This search asks which biaxial strain in the (0001) plane gives WMoSe4 (P-6m2) a volume per atom of 20.401 Å³, with a tolerance of 0.050 Å³. The answer comes from a series of calculations with PBE+D3(BJ) in GPAW 26.7.0. Only -1, 0, +1 and +2 % are available as settings for the runs, and any answer must be chosen from among them.

The first run is made at 0 % and gives a value of 19.741 Å³.

With a value that is too low, we can use what physics tells us to pick the next setting. In this case stretching a crystal usually gives it more volume, which points toward +2 %, and that setting gives 20.381 Å³. This is close enough to 20.401 Å³ to count as a match, so no further runs are needed. In total we made two runs.